# TaAsF8 (Cmmm): finding the pressure that gives a target lattice parameter b

The aim was a lattice parameter b of 7.362 Å for TaAsF8 (Cmmm), within 0.020 Å, by varying the pressure. Calculations used PBE+D3(BJ) in GPAW. Only 0, 0.5, 1, 1.5 and 2 GPa are available as settings for the runs.

At 0 GPa, the result is 7.489 Å. The current result is too high. Because pressure usually shortens the lattice parameters, the search moved to 1 GPa, which gave 7.278 Å. The linear estimate is 0.60 GPa. The nearest setting we can use is 0.5 GPa. It gives 7.372 Å. This is within the tolerance, and the search ends.